**Matching a required minimum direct gap within a set of crystals that contain silicon**

Among 9 crystals that contain silicon, a crystal with a minimum direct gap of 5.48 eV, within 0.20 eV, was sought. Candidates were calculated one after another using AM05 in ABINIT. The geometries had been relaxed with a different method, PBEsol, prior to these calculations. For each candidate, the mean atomic mass was known beforehand:

```json
[
  {"candidate": "Si3GeO8", "structure": "C2/m", "mean atomic mass (u)": 23.74},
  {"candidate": "Si4GeC5", "structure": "I-4m2", "mean atomic mass (u)": 24.50},
  {"candidate": "Mg2SiO4", "structure": "Pnma", "mean atomic mass (u)": 20.10},
  {"candidate": "SiGeO4", "structure": "Cmmm", "mean atomic mass (u)": 27.45},
  {"candidate": "ZnSiSbP", "structure": "I2_12_12_1", "mean atomic mass (u)": 61.55},
  {"candidate": "ZrHf2SiO8", "structure": "I-4m2", "mean atomic mass (u)": 50.36},
  {"candidate": "ZrSiC2", "structure": "P6_3mc", "mean atomic mass (u)": 35.83},
  {"candidate": "TiSiO4", "structure": "Cmcm", "mean atomic mass (u)": 23.32},
  {"candidate": "SiO2", "structure": "rutile", "mean atomic mass (u)": 20.03}
]
```

Among crystals that contain silicon, a higher mean atomic mass had mostly gone with a smaller minimum direct gap in earlier results, and the choice was guided by this.

The first candidate was SiGeO4, with a minimum direct gap of 3.04 eV. To bring the value up toward the target, SiO2 was taken next for its lower mean atomic mass of 20.03 u. The result was 5.37 eV. Its result lay close enough to the target of 5.48 eV, so this was the crystal that was looked for.